### Protocol: selecting one of the silver-doped crystals that contain nitrogen by its gap between filled and empty levels

Using the unnamed code with r2SCAN, I determine which of 10 silver-doped crystals that contain nitrogen has a gap between filled and empty levels of 3.42 eV, to within 0.01 eV, by calculating one candidate after another.

For each candidate the change in volume per atom is available from earlier calculations and is listed here.

| candidate | crystal structure | defect | change in volume (%) |
|---|---|---|---|
| CuBC4N4 | P-43m | Ag-doped, cell of 40 atoms | 4.653 |
| InN | zinc blende | Ag-doped, cell of 32 atoms | 0.185 |
| Mg2InSbN4 | Pmn2_1 | Ag-doped, cell of 64 atoms | 0.732 |
| Cu3N | ReO3 type | Ag-doped, cell of 32 atoms | 1.806 |
| ZnGeN2 | Pna2_1 | Ag-doped, cell of 32 atoms | 1.741 |
| GaN | zinc blende | Ag-doped, cell of 32 atoms | 1.978 |
| Si3N4 | P6_3/m | Ag-doped, cell of 42 atoms | 2.839 |
| MgCN2 | R-3m | Ag-doped, cell of 64 atoms | 1.149 |
| Mg2PN3 | Cmc2_1 | Ag-doped, cell of 48 atoms | 0.951 |
| ZnSiN2 | Pna2_1 | Ag-doped, cell of 32 atoms | 1.780 |

Earlier results for silver-doped crystals that contain nitrogen show that those with a larger change in volume per atom mostly have a larger gap between filled and empty levels. I use this to guide the choice of the next candidate.

I start with Ag-doped Mg2PN3. Its gap between filled and empty levels comes out as 0.18 eV. The last value is too low. I continue with Ag-doped CuBC4N4, whose change in volume per atom of 4.653 % is larger, and get 3.42 eV. With this crystal the target is met, and I end the search after two runs.